The question is which of 14 crystals that contain scandium reaches an elastic constant C33 of 57 GPa, within 10 GPa. I compute the candidates one by one with PET-OMat-S in UPET 0.3.1. For each candidate, the formation energy is available from earlier calculations:

| candidate | structure | formation energy (eV/atom) |
|---|---|---|
| Li6ScPb | R-3m | -0.0359 |
| ScAl5N6 | P-4m2 | -1.4373 |
| ScAlGa2N4 | P-4m2 | -0.9852 |
| ScV2N2Cl | P-6m2 | -1.1199 |
| Sc4InN5 | I4/m | -1.5030 |
| ScAl4Ga3N8 | R-3m | -0.8537 |
| Sc5NiAg4 | P4/mmm | -0.3224 |
| Y4MgScRu2 | R-3m | -0.0871 |
| ScTaP2Cl2 | R-3m | -0.5408 |
| Sc3V3N8 | P-6 | -1.0720 |
| ScAlGa3InN6 | R3 | -0.7306 |
| Sc7AlN8 | R-3m | -1.8537 |
| Sc2AlIn3N6 | P31m | -0.7593 |
| YScGe | I4/mmm | -0.7495 |

Earlier results for crystals that contain scandium show that those with a higher formation energy mostly have a lower elastic constant C33. I used this to choose among the candidates. Starting with ScAlGa3InN6, I obtain an elastic constant C33 of 236 GPa. Since the value is above the target, I choose Li6ScPb, whose formation energy is higher at -0.0359 eV/atom. Its result is 51 GPa. This crystal meets the target of 57 GPa, which ends the search.